Calculations with PBEsol in the unnamed plane-wave code were run to find the pressure that brought the lattice parameter c of MgZnO2 (Cm) to 5.50 Å within 0.01 Å. Only the settings 0, 3, 6 and 12 GPa were available for runs.

The first run, at 0 GPa, gave 5.61 Å. It was known that pressure usually shortens the lattice parameters. As the current value was too high, the search moved to 3 GPa, which gave 5.57 Å.

A linear estimate from the last two results put the target at about 8.3 GPa. The run was made at 6 GPa, the closest setting, and gave 5.54 Å. By linear estimate from the two latest runs, the target lay near 10.0 GPa. The next run used 12 GPa and gave 5.50 Å. The result met the target of 5.50 Å within the tolerance, so no further runs were made.